Tuning the lattice parameter a of B2PN (P3m1) by pressure

The question is at which pressure the lattice parameter a of B2PN (P3m1) reaches 2.9145 Å, within 0.0010 Å. I answer it with GFN1-xTB calculations in tblite 0.8.0. My runs are limited to 0, 1.5, 3 and 4.5 GPa.

At 0 GPa the result is 2.9216 Å. Status: the value is too high. From physics, pressure usually shortens the lattice parameters. I therefore ran 3 GPa next, which returned 2.9070 Å. A linear estimate from the last two points puts the target near 1.5 GPa. I ran the closest setting, 1.5 GPa, and got 2.9141 Å. This value is acceptable, and I stopped the search.